### Selecting a crystal by its shear modulus from among crystals of space group Immm

The task is to find, among 10 crystals of space group Immm, a crystal with a shear modulus of 113.3 GPa, within 6.0 GPa. Candidates are calculated one after another with PET-OMAD-S in UPET. Values of the mean nearest-neighbour distance from earlier calculations are available for all candidates and are listed below.

| candidate | mean nearest-neighbour distance (Å) |
|---|---|
| NbPt2 | 2.78 |
| Lu2Sc3N5 | 2.25 |
| ZrTi2N3 | 2.12 |
| Ca2Hf2SiCl5 | 2.62 |
| La2Sc3N5 | 2.26 |
| InTe | 2.89 |
| Al8RuOs3 | 2.59 |
| NiW2B2 | 2.08 |
| WMo3Si8 | 2.59 |
| NbV3SiC3 | 2.09 |

Since earlier results for crystals of space group Immm show that a larger mean nearest-neighbour distance mostly comes with a lower shear modulus, the candidates are chosen with this in mind.

For NiW2B2, taken first, the result is 192.4 GPa.

Too high. We move to a larger mean nearest-neighbour distance and take Al8RuOs3, whose mean nearest-neighbour distance is 2.59 Å. The result is 115.3 GPa.

Since this is within the tolerance, this crystal is the one that was looked for.